The task is to find the biaxial strain in the (001) plane at which WSnS4 (Imma) has a density of 5.60 g/cm³, within 0.01 g/cm³. I use MACE-MPA-0 in MACE for the calculations. Keep in mind that the calculations cover just -3, -2, -1 and 0 %. Values in between were not computed.

My first run, at 0 %, gives 5.37 g/cm³. The current result is too low. I use the fact that stretching a crystal usually lowers its density to choose the side, and run −2 %. The result is 5.53 g/cm³. By a straight line through the two most recent points, the target lies at about −2.9 %. At −3 %, the closest setting I can use, I get 5.60 g/cm³. This is within the tolerance of the target, so I stop here after three runs.